Selection of a crystal of prescribed volume per atom from crystals of space group R-3m that contain molybdenum

Which of 11 crystals of space group R-3m that contain molybdenum has a volume per atom of 15.317 Å³ (tolerance 0.200 Å³)? Candidates are evaluated sequentially with PBEsol in VASP 6.6.1. The candidates and their known mean atomic mass:

```
candidate   mean atomic mass (u)
Ta4MoC5                       88
NiMo                          77
V2MoB6                        29
Zr2Nb2MoC5                    52
WMoC2                         76
ZrTaW2Mo4                    128
Al2Fe3Mo3                     64
NbMoN2                        54
WMo3                         118
RuMoN2                        56
TaAlW2Mo4                    120
```

The selection is guided by earlier results for crystals of space group R-3m that contain molybdenum: in these, mean atomic mass and volume per atom mostly increase together. For TaAlW2Mo4, the first candidate, the calculated volume per atom is 15.580 Å³. This is above the target, so the next candidate has a lower mean atomic mass: Ta4MoC5, with a mean atomic mass of 88 u. It gives 10.809 Å³. The last two points, taken as linear, give a mean atomic mass of about 118 u for the target. The nearest remaining candidate, WMo3 with 118 u, gives 15.451 Å³. This crystal is therefore identified as the one sought, and no further candidates are examined.